The question is which biaxial strain in the (11-20) plane gives BaAgBi (P6_3/mmc) a density of 7.14 g/cm³, to within 0.03 g/cm³, and it is answered by MACE-MPA-0 calculations in MACE 0.3.16. Here the available settings are -3, -1.5, 0, +1.5 and +3 %, and results exist for no others.

We begin at 0 % and obtain 7.47 g/cm³. The result up to now is too high. It is known that stretching a crystal usually lowers its density, so the setting should be changed in that sense, and we therefore try +3 %, obtaining 7.16 g/cm³. This is within the tolerance, so the search ends here after two runs.